The aim is to find the pressure at which the lattice parameter b of Al3Cu4Ru3 (Pm) reaches 4.1384 Å, to within 0.0060 Å. Calculations with PBEsol in VASP 6.6.1 are used for this. Only the following settings can be calculated: 0, 2.5, 5 and 10 GPa.

The search starts at 10 GPa, which gives 4.0674 Å. Current value: too low. As pressure usually shortens the lattice parameters, the search turns to 5 GPa, which returns 4.1203 Å. A linear estimate from the last two runs puts the target near 3.3 GPa. The closest setting available, 2.5 GPa, gives 4.1488 Å. Neither 2.5 GPa nor 5 GPa, adjacent among the available settings, lands within the tolerance of the target value, though 4.1384 Å lies between their results. Closest: 2.5 GPa, giving 4.1488 Å. Interpolating linearly gives roughly 3.4 GPa.